**Matching a required elastic constant C33 within crystals of space group P4/m**

The search covers 10 crystals of space group P4/m, and ends when a candidate with an elastic constant C33 of 175 GPa, within 10 GPa, is found. Each PET-MAD-S 1.6 calculation is done in UPET. Previously calculated values of the mean nearest-neighbour distance are as follows for each candidate.

| candidate | mean nearest-neighbour distance (Å) |
|---|---|
| Li2HfWO6 | 2.0151 |
| Na2CuSbI6 | 2.9992 |
| Li2WGeO6 | 1.9728 |
| MgTi11Si8 | 2.5007 |
| Li2WSiO6 | 1.9082 |
| LuYAl4C4 | 2.0807 |
| LuYP4C4 | 1.9079 |
| Ta2Ga3 | 2.6357 |
| Li2TiWO6 | 1.9852 |
| Li2WPbO6 | 2.0183 |

Earlier results for crystals of space group P4/m show that those with a larger mean nearest-neighbour distance mostly have a lower elastic constant C33, which guides the choice of candidate.

The first calculation, for Li2TiWO6, gives an elastic constant C33 of 453 GPa. Too high, so Ta2Ga3 is chosen next for its larger mean nearest-neighbour distance of 2.6357 Å. Its result is 174 GPa. This is the crystal that matches 175 GPa, so the search finishes here.